Tuning the lattice parameter a of Ru (hcp) through the pressure

For Ru (hcp), the lattice parameter a is to be brought to 2.6909 Å, within 0.0007 Å, by varying the pressure. Calculations with EAM in LAMMPS supply the values. Calculations are available only at 0, 3, 6 and 9 GPa.

The search begins at 0 GPa, which gives 2.7046 Å. The current result is too high, and pressure usually shortens the lattice parameters. This points to 6 GPa as the next setting. The run there gives 2.6943 Å. The last two runs, joined by a straight line, meet the target near 8.0 GPa. Of the available settings, 9 GPa is closest. It gives 2.6913 Å. The result of 2.6913 Å at 9 GPa lies within the tolerance. The search ends after three runs.